## A target maximum atomic spin moment among crystals of three elements

Which crystal, of 8 crystals of three elements, reaches a maximum atomic spin moment of 2.341 μB, within 0.200 μB? Candidates are calculated singly with WC in PySCF 2.15.1. The crystal structures were relaxed beforehand with PBEsol. The table lists the density of states near the Fermi level of each candidate, taken from earlier calculations.

| candidate | structure | DOS within 0.2 eV of the Fermi level (states/eV per atom) |
|---|---|---|
| Gd3InN | Pm-3m | 0.4 |
| NdAuSn | P6_3mc | 1.8 |
| SmCuSn | P6_3mc | 1.8 |
| MnGaPd2 | Heusler | 0.5 |
| PrCdAu2 | Heusler | 3.4 |
| GdYN2 | P4/mmm | 0.0 |
| NdAgSn | P6_3mc | 2.0 |
| PrCdHg2 | Heusler | 4.0 |

In earlier results for crystals of three elements, density of states near the Fermi level and maximum atomic spin moment mostly move in opposite directions. A candidate with a higher density of states near the Fermi level is therefore expected to have a smaller maximum atomic spin moment. The search starts with SmCuSn, which gives 5.738 μB. Since the value is too high, PrCdHg2 is tried next for its higher density of states near the Fermi level of 4.0 states/eV per atom. It gives 2.466 μB. This is the crystal that was looked for, so the search ends.